**Which pressure gives FeRuSb2O6 (C2/m) the lattice parameter b we want?**

At which pressure does the lattice parameter b of FeRuSb2O6 (C2/m) reach 5.306 Å, within 0.008 Å? We answer this with PET-OMat-S calculations in UPET. In this exercise, calculations are limited to 0, 5, 10 and 20 GPa.

At 0 GPa, the first calculation gives 5.397 Å. So far the value is too high. Since pressure usually shortens the lattice parameters, the next run uses 10 GPa, which gives 5.305 Å. We are within the tolerance now, so the search stops here after two runs.